Screening crystals that contain nickel by elastic constant C11

One at a time, 12 crystals that contain nickel are calculated with PET-OMat-S in UPET until one reaches an elastic constant C11 of 160.5 GPa, within 10.0 GPa. For each candidate, the volume per atom from earlier calculations is as follows:

| candidate | structure | volume per atom (Å³) |
|---|---|---|
| NiPd5Te6 | P-3m1 | 21.4 |
| NiRuSi2 | P4/mmm | 12.0 |
| ZnNi2Si | Heusler | 11.5 |
| TiTaNb2Ni8 | R3m | 12.8 |
| NiAuSb2 | P-3m1 | 20.9 |
| Ni2CuAuSn2 | P-3m1 | 15.7 |
| NiIrRu | P3m1 | 13.2 |
| CoNi4AgSn2 | R3m | 14.0 |
| Mn2NiCu | R3m | 11.0 |
| CoNi3SiGe | P3m1 | 11.3 |
| NiIr3 | P4/mmm | 13.6 |
| NiAu7 | Fm-3m | 17.1 |

In earlier results for crystals that contain nickel, those with a larger volume per atom mostly have a lower elastic constant C11. The choice of candidate follows this trend. First calculated is CoNi3SiGe: 313.5 GPa. Since the result lies above the target, CoNi4AgSn2 comes next, with a larger volume per atom of 14.0 Å³. Its value is 214.3 GPa. The last two results, joined by a straight line, place the target at a volume per atom of about 15.5 Å³. Ni2CuAuSn2, at 15.7 Å³, is nearest and gives 161.1 GPa. This crystal fits the target, and no further candidates are needed.